# Biaxial strain in the (010) plane as a control parameter for the density of SnO (Pmn2_1)

This protocol describes a search for the biaxial strain in the (010) plane at which the density of SnO (Pmn2_1) equals 5.897 g/cm³ within 0.020 g/cm³. All runs use rVV10 in the unnamed plane-wave code. Each run must use one of the settings -2.4, -1.2, 0, +1.2 and +2.4 %. Other settings are not available.

At 0 %, the first calculation gives 5.676 g/cm³. Known from physics: stretching a crystal usually lowers its density. With the current value too low, the search moves to -1.2 % and obtains 5.780 g/cm³. From a linear estimate through the two most recent runs, the target should lie at about -2.5 %. The next run is at -2.4 %, the nearest available setting, and gives 5.888 g/cm³. With this, the target of 5.897 g/cm³ is met within the tolerance, and the search stops.